### Which of the crystals of space group Pm that contain nitrogen has the wanted band gap

This search goes through 11 crystals of space group Pm that contain nitrogen to find a band gap of 2.439 eV, within 0.080 eV. We calculate the band gap with PBE in SIESTA 5.4.2 for one crystal at a time. A relaxation with PBEsol precedes these calculations and supplies the structures.

For every candidate, we already know the mean atomic mass, listed here:

| candidate | mean atomic mass (u) |
|---|---|
| NbZn2BiN4 | 61.08 |
| Y2GaBN4 | 39.30 |
| YAl2Ga4InN8 | 40.54 |
| YSc4AlN6 | 31.65 |
| La4HN3F2 | 63.67 |
| HfSi5N8 | 30.78 |
| Al4Ga3InN8 | 34.00 |
| Ge2SiN4 | 32.77 |
| TiSi5N8 | 21.45 |
| ZrSi5N8 | 24.55 |
| SiC2N4 | 15.45 |

Earlier results for crystals of space group Pm that contain nitrogen guide the search. In these crystals, the band gap is mostly smaller when the mean atomic mass is higher.

For YSc4AlN6, the first candidate, the calculated band gap is 0.148 eV. Since the value is too low, we choose SiC2N4, with a lower mean atomic mass of 15.45 u. The calculation gives 2.467 eV. With this result, the search has found the crystal it needs.